At which pressure does the mean nearest-neighbour distance of NbBiO4 (Cmmm) reach 1.991 Å, within 0.002 Å? This is determined here through PBEsol calculations in GPAW. The runs were restricted to 0, 4, 8, 12 and 16 GPa, and no other settings can be evaluated.

Starting at 0 GPa, the value obtained is 2.032 Å. At this stage the result is too high. It is known that pressure usually brings the atoms closer together. The search therefore moves to 4 GPa, where the value is 2.021 Å. A straight line through the last two runs reaches the target at about 14.9 GPa. The nearest available setting, 16 GPa, gives 1.992 Å. With this result inside the tolerance, the search stops.